**AlInO3 (R32): the strain along [1-100] under uniaxial stress needed for a target volume per atom**

For AlInO3 (R32), the strain along [1-100] under uniaxial stress is sought that brings the volume per atom to 10.59 Å³, within 0.01 Å³, using PET-MAD-S 1.6 calculations in UPET 0.3.1. Calculations are available only at 0, +0.75, +1.5 and +2.25 %.

The first run, at 0 %, gives 10.53 Å³.

The current value is too low, and stretching a crystal usually gives it more volume. This points to +1.5 % as the next setting. It gives 10.59 Å³.

The result lies close enough to 10.59 Å³, within the tolerance, and the search is complete.